# ZnHgSe2 (P3m1): density against biaxial strain in the (0001) plane

At which biaxial strain in the (0001) plane does the density of ZnHgSe2 (P3m1) reach 6.35 g/cm³, within 0.01 g/cm³? Calculations with PBE in GPAW answer this. Runs are possible only at -1, 0, +1 and +2 %.

We start at -1 %. The result is 6.60 g/cm³. So far the result is too high. Since stretching a crystal usually lowers its density, the next run uses +1 %. The result is 6.43 g/cm³. A linear estimate from the last two runs points to about +1.9 %. We run at +2 %, the closest setting available. The result is 6.35 g/cm³. The result lies within the tolerance. No further runs are needed.